The search covers 9 crystals of two elements. The target is a density of 4.5 g/cm³ with a tolerance of 0.5 g/cm³, and each candidate is calculated singly with r2SCAN in the unnamed code.

The mean atomic mass of each candidate needs no new calculation. It is given in the table below.

\begin{tabular}{lr}
\hline
candidate & mean atomic mass (u) \\
\hline
CdTe (R3m) & 120.00 \\
AlSb (wurtzite) & 74.37 \\
MoAs (Pnma) & 85.44 \\
Pt2Si3 (P6\_3/mmc) & 94.88 \\
RhRu (WC type) & 101.99 \\
Pt4Mo (I4/m) & 175.25 \\
PtRh (P4/nmm) & 149.00 \\
LiSi (Immm) & 17.51 \\
RhSn (NiAs type) & 110.81 \\
\hline
\end{tabular}

Earlier work on crystals of two elements links the mean atomic mass to the density. Where the mean atomic mass is higher, the density is mostly higher as well. This guides the selection. MoAs is calculated first. The result is 8.7 g/cm³. Since the result is too high, a candidate with a lower mean atomic mass is chosen. AlSb has a mean atomic mass of 74.37 u and gives 4.2 g/cm³. AlSb meets the target with 4.2 g/cm³. The search needed two runs.